**TiO2 (C2/m): finding the right biaxial strain in the (010) plane for a target volume per atom**

This search looks for the biaxial strain in the (010) plane that brings the volume per atom of TiO2 (C2/m) to 12.61 Å³ (tolerance 0.02 Å³). Calculations use MACE-MPA-0 in MACE. The available settings are limited to -1.2, 0, +1.2 and +2.4 %, and the answer must be sought among these.

Starting point 0 %, result 12.31 Å³. +2.4 % is the next setting to try, since the current value is too low and stretching a crystal usually gives it more volume. It comes out at 12.62 Å³. This falls within the tolerance of the target, and the search ends after two runs.